### Search over strain along [0001] under uniaxial stress for the target band gap of MgO (P6_3/mmc)

The goal is the strain along [0001] under uniaxial stress that brings the band gap of MgO (P6_3/mmc) to 4.828 eV, with a tolerance of 0.006 eV. The runs use HSE06@PBE in GPAW. Before these calculations, we relax all crystal structures with PBE. Only the settings 0, +0.75, +1.5 and +2.25 % are available for runs.

The search begins at 0 %, with a result of 4.867 eV. The first run uses a setting at the end of the available range and gives a value that is too high. Only settings on one side remain, so the next run uses +1.5 %, which gives 4.791 eV. A linear estimate from the last two runs puts the target near +0.77 %. We run at +0.75 %, the closest available setting, and obtain 4.829 eV. The target of 4.828 eV is met within the tolerance, so no further run is needed.